For LiBiCl4 (single layer), the biaxial strain in its plane that gives an electron affinity of 4.736 eV, within 0.008 eV, is sought with PBE calculations in Quantum ESPRESSO 7.5. Only the settings -1.5, -0.75, 0, +0.75 and +1.5 % are available for runs.

The first run, at 0 %, gives 4.657 eV. Too low so far. With a single run the direction is unknown, so +1.5 % is tried next: 4.731 eV. This is within tolerance of the target, 4.736 eV, and the search ends after two runs.